**Screening films with (010) faces for a target ionisation energy**

The question is which of 9 films with (010) faces has an ionisation energy of 5.85 eV, within 0.05 eV. The ionisation energy is calculated one candidate at a time with PBEsol in GPAW 26.7.0.

For each candidate, the band gap is already available from earlier calculations. These values are collected in the following table.

| candidate | crystal structure | film | band gap (eV) |
|---|---|---|---|
| Ga3InAs4(010) | Cm | 8.2 Å | 1.349 |
| Mg2SiO4(010) | Pbam | 13.2 Å | 3.703 |
| Cs2HfS3(010) | P2_1/m | 5.8 Å | 1.760 |
| NaLiY2Se4(010) | C2/m | 4.1 Å | 2.734 |
| Al3InAs4(010) | Cm | 8.2 Å | 1.094 |
| BaSeS(010) | Cc | 4.8 Å | 1.668 |
| SiSn(010) | Cm | 6.3 Å, H-capped | 1.271 |
| Ge5Te4S(010) | Cm | 4.1 Å | 0.521 |
| ScAlN2(010) | C2/m | 4.5 Å | 0.352 |

The choice of candidates follows a trend seen in earlier results for films with (010) faces. In these, a larger band gap usually comes with a higher ionisation energy.

The first candidate is Cs2HfS3(010). Its ionisation energy comes out as 4.22 eV.

The target is higher than this result. A candidate with a larger band gap is therefore chosen. Mg2SiO4(010), at 3.703 eV, gives 5.88 eV.

This matches the target of 5.85 eV within the tolerance. It is the crystal that was sought.